This brief looks among 12 films that contain phosphorus for one with an ionisation energy of 5.08 eV, with a tolerance of 0.10 eV. Runs use r2SCAN in VASP, one candidate at a time.

The table below lists the mean nearest-neighbour distance of every candidate, taken from earlier calculations.

\begin{tabular}{lrrr}
\hline
candidate & crystal structure & film & mean nearest-neighbour distance (Å) \\
\hline
GaP(110) & zinc blende & 5.8 Å & 2.33 \\
Ba2PCl(11-20) & R-3m & 9.2 Å & 3.07 \\
Ba2TlPCl2(11-20) & P-6m2 & 6.7 Å & 2.99 \\
AlIn2As2P(010) & Imm2 & 12.5 Å & 2.49 \\
Al2GaIn2P5(11-20) & R3m & 6.0 Å & 2.37 \\
BP(110) & zinc blende & 16.0 Å & 1.94 \\
SrZrPI(11-20) & R3m & 8.1 Å & 2.74 \\
K4HgP2(11-20) & R-3m & 8.4 Å & 2.84 \\
InBP2(11-20) & P3m1 & 5.4 Å & 2.08 \\
Al2SbP(11-20) & R3m & 16.6 Å & 2.43 \\
B2PN(11-20) & R3m & 8.7 Å & 1.63 \\
Al5SbAs3P(010) & Cm & 8.1 Å & 2.42 \\
\hline
\end{tabular}

Within films that contain phosphorus, earlier results link a larger mean nearest-neighbour distance to a lower ionisation energy in most cases. I let this steer the search. My first run is for K4HgP2(11-20). The ionisation energy is 2.80 eV. Too low. I pick InBP2(11-20), with a smaller mean nearest-neighbour distance of 2.08 Å, and get 5.11 eV. This is the crystal I was looking for, so the search ends here.